Finding the strain along [010] under uniaxial stress at which Co4RuSi10 (C2/m) reaches a chosen uniaxial stress

Calculations with PET-OMat-S in UPET are used to find out which strain along [010] under uniaxial stress brings the uniaxial stress of Co4RuSi10 (C2/m) to −2.16 GPa, to within 0.20 GPa. Only a fixed set of settings is available for the runs, namely -1.5, -0.75, +0.75 and +1.5 %.

A first run is made at −0.75 %, and it gives −1.09 GPa. At this stage the value is too high. Since more stretching needs more tensile stress, the search moved to −1.5 %, and the calculation there gave −2.10 GPa. This result is close enough to the target of −2.16 GPa, and the search stops after two runs.